Which biaxial strain in the (0001) plane brings MgZnHgTe3 (P3m1) to the wanted volume per atom?

We calculate the volume per atom of MgZnHgTe3 (P3m1) with MACE-MPA-0 in MACE at several values of the biaxial strain in the (0001) plane, and stop when it reaches 33.1 Å³ within 0.1 Å³. We restrict the search to -4.5, -3, -1.5 and 0 %, since the setup allows runs at these settings only.

We start at 0 % and get 33.8 Å³.

The current value is too high, and stretching a crystal usually gives it more volume. The next run therefore uses −1.5 % and returns 33.1 Å³. This lies within the tolerance, and the search closes after two runs.